Our goal was a mean nearest-neighbour distance of 2.94 Å, within 0.01 Å, for SnPbCl4 (R-3m). The question was which biaxial strain in the (11-20) plane gave this, and we found out by calculation with PBE in Quantum ESPRESSO 7.5. We could only run calculations at -3.6, -2.4, -1.2 and 0 %, so we limited the search to these settings.

At 0 %, the first calculation gave 3.02 Å. At this point the value was too high. We knew that stretching a crystal usually moves its atoms apart, so we chose -2.4 % as the next setting, on the side that this pointed to. It gave 2.97 Å. A straight line through the last two runs reached the target at about -3.8 %. The nearest setting available was -3.6 %, which gave 2.94 Å. This was within the tolerance, so the search stopped here.